Among 12 crystals that contain germanium, the aim is to find one with a maximum zone-centre phonon frequency without LO shift of 469.45 cm⁻¹, within 20.00 cm⁻¹. The maximum zone-centre phonon frequency without LO shift is calculated with MACE-MPA-0 in MACE 0.3.16, one candidate at a time.

The following table gives the known mean atomic mass of each candidate.

| candidate | mean atomic mass (u) |
|---|---|
| Ni4PtGe (P-6m2) | 83.75 |
| Ru5Si3Ge2 (P2/m) | 73.49 |
| W3Si5Ge (Fmm2) | 84.95 |
| HfGeO4 (I-4m2) | 52.52 |
| CrFeSiGe (P2_1) | 52.14 |
| Al2GeO4 (spinel) | 27.23 |
| Si3GeSn2 (P3m1) | 65.72 |
| Ti2GeO6 (C2) | 29.37 |
| Ge3N4 (P31c) | 39.13 |
| Nb3Ge4Sn (Pmm2) | 85.99 |
| AlAgGe (half-Heusler) | 69.16 |
| CoNi3PtGe (P3m1) | 83.79 |

Earlier work on crystals that contain germanium links the mean atomic mass to the maximum zone-centre phonon frequency without LO shift inversely. Where the mean atomic mass is higher, the maximum zone-centre phonon frequency without LO shift mostly falls. This guides the selection.

Nb3Ge4Sn is calculated first. The result is 200.11 cm⁻¹. The target lies above this value. The next crystal should have a lower mean atomic mass, and HfGeO4, at 52.52 u, is chosen. Its result is 697.98 cm⁻¹. Fitting a straight line through the last two results points to a mean atomic mass of about 67.88 u. AlAgGe is the closest candidate left, at 69.16 u, and gives 221.09 cm⁻¹. A linear estimate based on the two most recent results suggests a mean atomic mass of about 60.49 u. The nearest remaining crystal is Si3GeSn2, whose mean atomic mass is 65.72 u. It gives 378.94 cm⁻¹. The search ends without a match. The results so far and the rule that guided the search put the mean atomic mass of the wanted crystal between 52.52 u and 65.72 u. None of the untried candidates falls in that range. The closest result was that of Si3GeSn2, at 378.94 cm⁻¹.